The aim was to identify, among 14 crystals of space group I-4, a crystal whose formation energy equals -0.5910 eV/atom to within 0.1000 eV/atom. Calculations at the PBEsol level were run with GPAW 26.7.0 for one candidate at a time. For each candidate, the volume per atom was determined in earlier calculations. These values are listed in the following table.

```json
[
  {"candidate": "Ag2GePbSe4", "volume per atom (Å³)": 27.909},
  {"candidate": "GeCO4", "volume per atom (Å³)": 11.014},
  {"candidate": "GaAg2BSe4", "volume per atom (Å³)": 21.485},
  {"candidate": "MgZnHg2Te4", "volume per atom (Å³)": 32.366},
  {"candidate": "LiGa2CuTe4", "volume per atom (Å³)": 27.909},
  {"candidate": "Be2SiSnAs4", "volume per atom (Å³)": 20.386},
  {"candidate": "B2AsPO8", "volume per atom (Å³)": 11.099},
  {"candidate": "BaCaW2O8", "volume per atom (Å³)": 14.713},
  {"candidate": "InAsS4", "volume per atom (Å³)": 24.968},
  {"candidate": "ZrSnS4", "volume per atom (Å³)": 27.593},
  {"candidate": "TiGeO4", "volume per atom (Å³)": 20.655},
  {"candidate": "AlAsO4", "volume per atom (Å³)": 16.441},
  {"candidate": "Zn2GeSnAs4", "volume per atom (Å³)": 23.702},
  {"candidate": "ZrHfTiGeO8", "volume per atom (Å³)": 10.461}
]
```

Earlier results for crystals of space group I-4 show that those with a larger volume per atom mostly have a higher formation energy. This is used to guide the choice of candidates.

The search was started with Ag2GePbSe4. Its formation energy was found to be -0.1719 eV/atom.

A result above the target was obtained, so InAsS4 was selected, having a smaller volume per atom of 24.968 Å³. The calculation gave -0.2129 eV/atom.

Since the last result was too high, a candidate with a smaller volume per atom was taken. For GaAg2BSe4 (21.485 Å³), -0.2353 eV/atom was obtained.

The value exceeds the target. Accordingly, TiGeO4, whose volume per atom is smaller at 20.655 Å³, was calculated next and yielded -2.2950 eV/atom.

The search was stopped after four runs. As follows from the results collected and the rule applied, the wanted crystal should have a volume per atom between 20.655 Å³ and 21.485 Å³. No candidate in this interval remains to be tried. Of the values obtained, -0.2353 eV/atom for GaAg2BSe4 came closest to -0.5910 eV/atom.